### Log: screening crystals that contain gallium by shear modulus

Using PET-OMAD-S in UPET 0.3.1, I compute the shear modulus of one candidate after another among 14 crystals that contain gallium until one is at 30.9 GPa to within 4.0 GPa. Listing the volume per atom of each candidate, taken from calculations done before:

```json
[
  {"candidate": "Y2Al2GaN5", "structure": "R3m", "volume per atom (Å³)": 13.5},
  {"candidate": "GaRu", "structure": "CsCl type", "volume per atom (Å³)": 13.3},
  {"candidate": "Nb6GaSb", "structure": "P-4m2", "volume per atom (Å³)": 17.4},
  {"candidate": "GaRe3", "structure": "Pm-3n", "volume per atom (Å³)": 14.4},
  {"candidate": "GaIn2Te2Se", "structure": "P3m1", "volume per atom (Å³)": 26.1},
  {"candidate": "GaBN2", "structure": "P-4m2", "volume per atom (Å³)": 8.4},
  {"candidate": "AlGaInSb3", "structure": "Imm2", "volume per atom (Å³)": 30.7},
  {"candidate": "GaInAsP", "structure": "Pm", "volume per atom (Å³)": 24.0},
  {"candidate": "GaBSbAs", "structure": "Immm", "volume per atom (Å³)": 18.1},
  {"candidate": "Ga3In2As2P3", "structure": "R3m", "volume per atom (Å³)": 23.3},
  {"candidate": "GaInSe3", "structure": "P6_3/mmc", "volume per atom (Å³)": 24.6},
  {"candidate": "Sc4GaInN6", "structure": "C2/m", "volume per atom (Å³)": 11.1},
  {"candidate": "AlGa2In2P5", "structure": "R3m", "volume per atom (Å³)": 22.3},
  {"candidate": "AlGa3In2Sb6", "structure": "P31m", "volume per atom (Å³)": 30.6}
]
```

For crystals that contain gallium, earlier results suggest that when the volume per atom is larger, the shear modulus is mostly lower. That guides my next pick.

Candidate 1 is Y2Al2GaN5. Result: 46.1 GPa.

Above target. Next candidate: Nb6GaSb, volume per atom 17.4 Å³, which is larger. It gives 65.4 GPa.

The result for Nb6GaSb moved away from the target, against the rule of thumb, so the volume per atom is not all that counts. To bring the value down I chose Ga3In2As2P3, whose volume per atom of 23.3 Å³ is larger. Its result is 33.6 GPa.

Good enough: this crystal meets the target, and it took three runs.